The target was a band gap of 3.025 eV, with a tolerance of 0.100 eV, and the candidates were 11 films with (110) faces. Each run used r2SCAN+D3(BJ) in the unnamed code and covered a single candidate. The table below lists the mean nearest-neighbour distance of each candidate, taken from earlier calculations.

| candidate | crystal structure | film | mean nearest-neighbour distance (Å) |
|---|---|---|---|
| Li2VO2F(110) | C2/m | 7.9 Å | 1.904 |
| BeSnP2(110) | I-42d | 3.8 Å | 2.191 |
| IrO2(110) | rutile | 9.5 Å | 1.947 |
| GaAlP2(110) | I-42d | 3.9 Å | 2.278 |
| LiAl(110) | Fd-3m | 11.2 Å | 2.692 |
| HfCd(110) | P4/nmm | 6.4 Å | 3.014 |
| Hf2InPt2Sb(110) | I-42d | 6.7 Å | 2.692 |
| ThGeO4(110) | I4_1/amd | 12.8 Å | 1.853 |
| Zr4AgAu(110) | P4/mmm | 4.6 Å | 2.837 |
| MgHgTe2(110) | I-42d | 6.8 Å | 2.752 |
| Sr2SnO4(110) | Cmce | 7.8 Å | 2.109 |

The choice was guided by earlier results for films with (110) faces: among them, a larger mean nearest-neighbour distance mostly came with a smaller band gap. The first candidate was Hf2InPt2Sb(110), whose band gap came out as 0.000 eV. The last value fell short of the target, so ThGeO4(110), with its smaller mean nearest-neighbour distance of 1.853 Å, was calculated next, giving 4.183 eV. According to a straight line through the two latest points, the target corresponded to a mean nearest-neighbour distance near 2.085 Å. We chose Sr2SnO4(110), whose mean nearest-neighbour distance of 2.109 Å came closest, and obtained 2.969 eV. This crystal fell within the tolerance, so the search was complete after three runs.